To determine the biaxial strain in the (001) plane that gives Sc3In2N5 (I4/mmm) a density of 5.828 g/cm³ (within 0.005 g/cm³), I performed calculations with PBE in VASP. Calculations are available only at the following settings: 0, +0.5, +1 and +1.5 %.

I started the search at +0.5 %, where the value comes out as 5.900 g/cm³. The value so far is too high. Since stretching a crystal usually lowers its density, I move to +1 %, which gives 5.865 g/cm³. From the last two runs, a linear estimate puts the target at roughly +1.53 %. At +1.5 %, the nearest available setting, the result is 5.830 g/cm³. This lies within the tolerance of the target, so I end the search here, after three runs.